SnPbTeSe (R3m): minimum optical phonon frequency against pressure

Problem: find the pressure for which the minimum optical phonon frequency of SnPbTeSe (R3m) equals 50.0 cm⁻¹ within a tolerance of 1.0 cm⁻¹. Calculations use PBEsol in GPAW 26.7.0. Consider only 0, 1, 2 and 3 GPa, since runs at any other setting are not possible here.

The run at 0 GPa returns 40.5 cm⁻¹. At the outermost setting the value is too low. The remaining candidates all lie on one side, and the next is 1 GPa. This run gives 50.4 cm⁻¹. This lies within the tolerance, and the search ends. Interpolated between the runs, the setting for exactly 50.0 cm⁻¹ is about 0.96 GPa.